### Screening of crystals of three elements by longitudinal speed of sound

The aim was to find which of 12 crystals of three elements had a longitudinal speed of sound of 2.697 km/s, within 0.200 km/s. The longitudinal speed of sound was calculated with SevenNet-0 in SevenNet 0.13.0 for one candidate at a time. The table below gives the volume per atom of every candidate, as known from previous calculations.

| candidate | structure | volume per atom (Å³) |
|---|---|---|
| CuAuSn8 | C222 | 25.456 |
| Sc5InN6 | C2/m | 11.699 |
| ZrCoO3 | R3c | 11.999 |
| TaNbV4 | F-43m | 15.140 |
| Rb2Co3S4 | Fmmm | 21.199 |
| Zn2PBr | P-6m2 | 22.717 |
| NaBiO2 | R-3m | 15.575 |
| Zn3Se2S | I-4m2 | 22.456 |
| FeNiPt | P3m1 | 12.824 |
| Nb3Al3C5 | P6_3/mmc | 11.593 |
| NbCo6Mo | P-6m2 | 11.850 |
| Al3InO6 | Cm | 10.875 |

The choice of candidates was guided by earlier results for crystals of three elements, in which the longitudinal speed of sound was mostly lower where the volume per atom was larger. Sc5InN6 was calculated first, and its longitudinal speed of sound was found to be 8.079 km/s. The value lay above the target, so the search moved to a larger volume per atom. For CuAuSn8, with 25.456 Å³, the calculation gave 2.711 km/s. This crystal matched the target of 2.697 km/s, and the search ended after two runs.